# Adjusting pressure to set the density of MgCdS2 (P3m1)

The question is at which pressure the density of MgCdS2 (P3m1) equals 4.024 g/cm³, to within 0.020 g/cm³. It is answered by LDA calculations carried out in the unnamed code. Runs are available only at the following settings: 0, 2, 4 and 8 GPa.

First run: setting 0 GPa, result 3.646 g/cm³.

The current result is too low. It is known that pressure raises the density. Accordingly, 4 GPa is chosen next. Result: 3.854 g/cm³.

Assuming a linear dependence between the last two runs gives 7.3 GPa. The closest setting available, 8 GPa, yields 4.033 g/cm³.

This is within the tolerance, and the search ends.